We want to find the pressure at which the lattice parameter b of K2TeOF4 (Cmcm) reaches 12.06 Å, within 0.10 Å. To answer this, we run calculations with PBEsol in CP2K. Only the settings 0, 5, 10 and 20 GPa are open to us for calculations.

The search starts at 0 GPa, where the result is 13.86 Å. The current value is too high, and pressure usually shortens the lattice parameters. The next setting is therefore 10 GPa. It returns 11.99 Å.

Since the value is within the tolerance, the search ends. Interpolation between the runs places the exact value of 12.06 Å at about 9.63 GPa.